Finding the pressure that gives ZrSiO4 (I4_1/amd) a chosen volume per atom

Calculations with PBE in Quantum ESPRESSO are used to find the pressure at which the volume per atom of ZrSiO4 (I4_1/amd) comes to 10.73 Å³, within 0.04 Å³. The choice is limited to 0, 5, 10 and 20 GPa, since these are the only settings at which runs can be made.

The result of the first run, at 0 GPa, is 11.20 Å³.

Here the value is too high, and pressure lowers the volume per atom. This points to 10 GPa as the next setting, which yields 10.71 Å³.

This is within the tolerance of the target, so the search ends after two runs.

By interpolation between the runs, the setting for exactly 10.73 Å³ is about 9.59 GPa.